At which pressure does the elastic constant C11 of ZnO (wurtzite) reach 210 GPa, within 2 GPa? We answered this with calculations using PET-OMAD-S in UPET 0.3.1. The available runs are restricted to 0, 4, 8 and 12 GPa, and intermediate settings were not computed.

Starting at 12 GPa, we obtain 232 GPa. With the first run at an extreme setting giving too high a value, there was only one way to go, and 8 GPa was run next, giving 225 GPa. From a straight line through the two latest points, the target should lie at about -0.6 GPa. The closest setting, 0 GPa, gives 197 GPa. A straight line through the last two runs reaches the target at about 3.7 GPa. The nearest available setting is 4 GPa, which gives 209 GPa. That is close enough to the target, 210 GPa, and the search stops here after four runs.